From 9 crystals that contain zirconium, find one with a band gap of 5.30 eV, to within 0.20 eV. Candidates are calculated singly with SCAN in GPAW. The crystal structures were relaxed beforehand with another method, PBE. Already available for every candidate is its mean atomic mass:

<table>
<tr><th>candidate</th><th>structure</th><th>mean atomic mass (u)</th></tr>
<tr><td>ZrPtGe2</td><td>Pmn2_1</td><td>107.89</td></tr>
<tr><td>Zr3HfSe8</td><td>P-4m2</td><td>90.33</td></tr>
<tr><td>ZrTe</td><td>WC type</td><td>109.41</td></tr>
<tr><td>Li4ZrHfO6</td><td>C2</td><td>32.79</td></tr>
<tr><td>Zr3HfO8</td><td>Amm2</td><td>48.35</td></tr>
<tr><td>Rb2ZrF6</td><td>P-3m1</td><td>41.79</td></tr>
<tr><td>ZrHfO4</td><td>P-4m2</td><td>55.62</td></tr>
<tr><td>ZrSiO4</td><td>F-43m</td><td>30.55</td></tr>
<tr><td>Zr3GeO8</td><td>Amm2</td><td>39.52</td></tr>
</table>

Among crystals that contain zirconium, a higher mean atomic mass has mostly gone with a smaller band gap in earlier results, so the search uses this as a guide. For Zr3HfSe8, the first candidate, the calculation gives 0.70 eV. The result lies below the target, so Li4ZrHfO6, whose mean atomic mass is lower at 32.79 u, is tried. It gives 4.66 eV. Since the value is too low, the search moves to a lower mean atomic mass. The choice is ZrSiO4 (30.55 u), which gives 5.38 eV. The search therefore ends here, after three runs, with the crystal that reaches 5.30 eV.